To find which of 9 crystals of three elements reaches a shear modulus of 11 GPa within 1 GPa, the candidates are calculated in turn with revPBE in GPAW. The following table gives the formation energy of the candidates, as obtained in earlier calculations.

\begin{tabular}{lrr}
\hline
candidate & structure & formation energy (eV/atom) \\
\hline
GaBP2 & P3m1 & -0.1074 \\
TlPbI3 & cubic perovskite & -0.6214 \\
RbPbI3 & cubic perovskite & -1.0223 \\
Al2SbAs & P3m1 & -0.3008 \\
Al3As2P & Imm2 & -0.5374 \\
InAlSb2 & P-4m2 & -0.1640 \\
LiInTe2 & P-4m2 & -0.6555 \\
Mg4GeSn & P4/mmm & -0.2005 \\
CsPbI3 & cubic perovskite & -1.0773 \\
\hline
\end{tabular}

For crystals of three elements, earlier results indicate that the shear modulus is mostly higher where the formation energy is higher. The search uses this to decide which candidate to try.

The first candidate is InAlSb2, with a calculated shear modulus of 24 GPa. Because the value is too high, the search turns to Al3As2P, which has a lower formation energy (-0.5374 eV/atom). The calculation gives 42 GPa. Contrary to the rule of thumb, Al3As2P lies further from the target than the previous candidate. This shows that the formation energy is not the only factor, and the search goes on. Since the value is too high, a candidate with a lower formation energy is chosen next. This is RbPbI3, whose formation energy is -1.0223 eV/atom, and its result is 6 GPa. Since the value is too low, a candidate with a higher formation energy is chosen next. This is LiInTe2, whose formation energy is -0.6555 eV/atom, and its result is 11 GPa. This crystal is the one that was looked for, so the search ends here.